# Locating a target strain normal to the plane for TiSi3C4 (P-4m2) by scanning the biaxial strain in the (001) plane

Using GPAW at the PBE level, we search for the biaxial strain in the (001) plane that brings the strain normal to the plane of TiSi3C4 (P-4m2) to -1.64 % within 0.20 %. Within this study, simulations are restricted to -2, -1, +1 and +2 %.

A first calculation at +1 % returns -0.78 %.

Because a crystal that is stretched in a plane usually gets thinner across it, a result that is too high points to +2 % as the next setting. This run gives -1.58 %. Agreement with the target of -1.64 % is within the tolerance, which concludes the search after two runs.